**Data on ZrN (rock salt): biaxial strain in the (001) plane and the resulting mean nearest-neighbour distance**

The aim is to find the biaxial strain in the (001) plane at which the mean nearest-neighbour distance of ZrN (rock salt) reaches 2.304 Å, to within 0.001 Å. The mean nearest-neighbour distance is calculated with RPBE in GPAW 26.7.0. Calculations are available only at the following settings: 0, +1, +2 and +3 %.

At +2 %, the first run yields 2.286 Å. That falls short of the target, but one point alone does not indicate which way to go. A second run at +3 % gives 2.277 Å. A linear estimate from the last two runs puts the target at about 0.0 %. The closest setting available is 0 %, and it gives 2.304 Å. The result agrees with the target of 2.304 Å within the tolerance, so the search stops here.